Tuning the in-plane stress of BaTiO3 (cubic perovskite) by biaxial strain in the (111) plane

For BaTiO3 (cubic perovskite) I look for the biaxial strain in the (111) plane that brings the in-plane stress to -9.0 GPa within 0.8 GPa. The runs are MACE-MPA-0+D3(BJ) calculations done in MACE. For this question I am restricted to runs at -2, -1, +1 and +2 %.

A first calculation at +1 % yields 3.7 GPa. So far the result is too high. It is known that more stretching needs more tensile stress. This points me to -1 %, and that run gives -4.1 GPa.

Drawing a straight line through the two latest results, I expect the target at roughly -2.3 %. The nearest setting I can use is -2 %. It gives -8.5 GPa. The result falls inside the tolerance, and I stop the search at this point.